**A search over strain along [010] under uniaxial stress for a chosen density of CoRhAs (Pnma)**

Calculations with MACE-MPA-0 in MACE 0.3.16 were used to determine at which strain along [010] under uniaxial stress the density of CoRhAs (Pnma) came to 9.85 g/cm³, within 0.01 g/cm³. Runs could be performed only at 0, +1.2, +2.4 and +3.6 %.

The search began at 0 %, which gave 9.94 g/cm³. At this stage the result was too high. It is known that stretching a crystal usually lowers its density, so the search moved to +2.4 %. There the value was 9.88 g/cm³. Drawing a straight line through the last two results placed the target near +3.6 %. The closest setting available was +3.6 %, and it gave 9.85 g/cm³. Since this fell within the tolerance, the search stopped after three runs.

Each run described above appears in the table below, ordered by when it was made.

\begin{tabular}{lr}
\hline
strain (\%) & density (g/cm³) \\
\hline
0 & 9.94 \\
2.4 & 9.88 \\
3.6 & 9.85 \\
\hline
\end{tabular}